**Strain along [001] under uniaxial stress required for a specified volume per atom in Sc2InN3 (I4/mmm)**

For Sc2InN3 (I4/mmm), the strain along [001] under uniaxial stress is varied until the volume per atom equals 11.951 Å³ within 0.006 Å³. Each run is a PBE calculation in VASP. The set of permitted settings is -2.25, -1.5, -0.75 and 0 %. Runs outside this set are not possible.

The search starts at -1.5 %, which gives 11.990 Å³. Status: too high. Because stretching a crystal usually gives it more volume, the search moves to -2.25 %, which yields 11.953 Å³. This satisfies the tolerance, so no further runs are needed. Total: two runs.